We look for the pressure that brings the mean nearest-neighbour distance of CaSe (rock salt) to 2.872 Å, within 0.005 Å, using PBEsol calculations in VASP 6.6.1. We can compute the crystal only at 0, 2, 4 and 6 GPa.

Starting at 0 GPa, we get 2.938 Å. So far the result is too high, and physics points the way: pressure usually brings the atoms closer together. The search therefore tries 2 GPa and obtains 2.903 Å. Drawing a straight line through the two latest points puts the target near 3.8 GPa. At 4 GPa, the nearest setting we can use, the value is 2.873 Å. This one is within the tolerance, and the search finishes.